Calculations with PET-OMAD-S in UPET 0.3.1 are used to find, among 11 crystals with the rock-salt structure, a crystal with a linear thermal expansion coefficient at 300 K of 7.1 ×10⁻⁶/K, within 1.0 ×10⁻⁶/K. The candidates are treated one at a time.

The following table lists the bulk modulus of the candidates, taken from earlier calculations.

```
candidate  bulk modulus (GPa)
KF                       31.3
ScN                     191.7
MgS                      71.3
AlN                     252.8
MgSe                     63.1
LiF                      85.5
SrS                      51.4
RbF                      28.6
KCl                      17.9
NaF                      46.0
CsF                      25.9
```

Earlier results for crystals with the rock-salt structure show that those with a higher bulk modulus mostly have a smaller linear thermal expansion coefficient at 300 K. This tendency guides the choice of candidates here.

1. For SrS, the first crystal considered, the linear thermal expansion coefficient at 300 K comes out as 14.3 ×10⁻⁶/K.
2. The result is above the target, which points to a crystal with a higher bulk modulus. For LiF, with a bulk modulus of 85.5 GPa, the value obtained is 32.9 ×10⁻⁶/K.
3. This departs from the rule of thumb: the result for LiF lies further from the target, so factors other than the bulk modulus must also play a part. To lower the result, a candidate with a higher bulk modulus is selected, namely AlN (252.8 GPa). It yields 7.7 ×10⁻⁶/K.

As this value is within the tolerance of the target, the search is concluded, and this crystal is the one sought.